We search 10 crystals with the antifluorite structure for a Debye temperature of 278.3 K, within 7.0 K, calculating one candidate at a time with LDA in SIESTA 5.4.2.

The mean nearest-neighbour distance of each candidate, known from earlier calculations, is listed below.

| candidate | mean nearest-neighbour distance (Å) |
|---|---|
| Mg2Pd | 2.6799 |
| Ir2P | 2.3875 |
| Ru2P | 2.3675 |
| Al2Co | 2.4070 |
| In2Au | 2.7997 |
| Ga2Pd | 2.5364 |
| Al2Pt | 2.5437 |
| Zn2Si | 2.4894 |
| Al2Au | 2.5846 |
| Ga2Au | 2.6183 |

For crystals with the antifluorite structure, earlier results indicate that the Debye temperature is mostly lower where the mean nearest-neighbour distance is larger. The choice of candidates follows this.

The first candidate is Ga2Au, with a Debye temperature of 166.2 K.

This lies below the target. With its smaller mean nearest-neighbour distance of 2.4894 Å, Zn2Si is calculated next and gives 280.5 K.

With a result inside the tolerance, this is the crystal sought, found after two runs.